Here we search for the share of Se replaced by Te that brings the formation energy of GeSnSe2S2 (single layer) to -0.2288 eV/atom, to within 0.0070 eV/atom. Each trial is a calculation with PBE in VASP 6.6.1. Only 0, 25, 50, 75 and 100 % are available as settings for the runs, and any answer must be chosen from among them.

To get started, we calculate at 75 % and obtain -0.1283 eV/atom. That lies above the target, and one run alone cannot tell us the direction. A second run at 50 % gives -0.1560 eV/atom. Since the direction was right but the distance too small, the next run is at 0 %, which yields -0.2332 eV/atom. That is close enough to -0.2288 eV/atom, so the answer is 0 %, where the value is -0.2332 eV/atom. Altogether we needed three runs.